Among 8 crystals of space group Pmm2 that contain selenium, one is to be found whose minimum optical phonon frequency equals 43 cm⁻¹ within a tolerance of 1 cm⁻¹. The candidates are calculated one after another, with LDA in SIESTA 5.4.2.

The following values of the mean nearest-neighbour distance are available from earlier calculations.

| candidate | mean nearest-neighbour distance (Å) |
|---|---|
| MgCdTeSe | 2.6464 |
| PdPtTeSe | 2.4863 |
| KGaSeO | 2.1988 |
| CdHgTeSe | 2.6881 |
| MgZnTeSe | 2.5486 |
| MgHgTeSe | 2.6531 |
| ZnHgTeSe | 2.5682 |
| MgMnTeSe | 2.5708 |

Earlier results for crystals of space group Pmm2 that contain selenium show a tendency for a larger mean nearest-neighbour distance to go with a lower minimum optical phonon frequency, and this tendency guides the search.

The first candidate is PdPtTeSe, and its minimum optical phonon frequency is found to be 75 cm⁻¹.

A value above the target calls for a crystal with a larger mean nearest-neighbour distance. The choice falls on CdHgTeSe (2.6881 Å), which yields 23 cm⁻¹.

A straight-line estimate gives a mean nearest-neighbour distance of approximately 2.6105 Å for the target. Of the candidates left, MgCdTeSe lies nearest, at 2.6464 Å, and a value of 43 cm⁻¹ is found.

The crystal sought has thus been found, after three runs.